Reaching a set mean nearest-neighbour distance in Ge3SnTe4 (Pmmm) by varying the pressure

Goal: find the pressure at which Ge3SnTe4 (Pmmm) has a mean nearest-neighbour distance of 3.001 Å (±0.002 Å). All runs used MACE-MPA-0 in MACE. Runs are only available at 0, 0.5, 1 and 2 GPa.

I started at 0 GPa and got 3.021 Å. Pressure usually brings the atoms closer together. With the current value too high, that points to 0.5 GPa, and the run there gives 3.010 Å. Drawing a straight line through the last two results gives about 0.91 GPa. At 1 GPa, the closest setting, the result is 3.000 Å. Close enough to 3.001 Å, so that ends the search after three runs.